Among 11 crystals of space group I-4 that contain arsenic, we look for one with a bulk modulus of 55.12 GPa, within 0.90 GPa. The bulk modulus is calculated for one candidate at a time with PET-OMat-S in UPET 0.3.1. Here is the formation energy for each candidate, as found in earlier calculations.

| candidate | formation energy (eV/atom) |
|---|---|
| Hg2GeSnAs4 | 0.02 |
| Cd2GePbAs4 | -0.02 |
| Al5AsP4 | -0.60 |
| Zn2GeSnAs4 | -0.17 |
| Ga5As4P | -0.35 |
| GaInCdSiAs4 | -0.19 |
| Be2SiGeAs4 | -0.20 |
| AlGa4As5 | -0.36 |
| Be2GeSnAs4 | -0.17 |
| MgCdGe2As4 | -0.17 |
| Al4SbAsP2 | -0.44 |

For crystals of space group I-4 that contain arsenic, earlier results suggest a useful rule: where the formation energy is higher, the bulk modulus is mostly lower. This helps decide which candidate to try.

For AlGa4As5, tried first, the bulk modulus is 60.77 GPa. This is too high, so the next candidate should have a higher formation energy: GaInCdSiAs4, with -0.19 eV/atom. It gives 55.11 GPa. With this, the target of 55.12 GPa is met within the tolerance, and the search among the crystals is over.